Here we want to know what biaxial strain in the (010) plane brings the density of WMoO6 (Pmm2) to 5.51 g/cm³, within a tolerance of 0.02 g/cm³. Each step is a calculation with PBEsol using VASP. You cannot pick any value you like here. Runs are possible at -2, -1, 0, +1 and +2 %, and at no other settings.

To begin, a run at 0 % yields 5.60 g/cm³. So far the value is too high. Since stretching a crystal usually lowers its density, the next setting should lie on the side this points to, so we try +2 %. It gives 5.42 g/cm³. Next, we draw a straight line through the last two points. It meets the target near +1.0 %, so we run at +1 %, the closest setting, and get 5.51 g/cm³. This result is close enough to the target of 5.51 g/cm³, and the search stops here after three runs.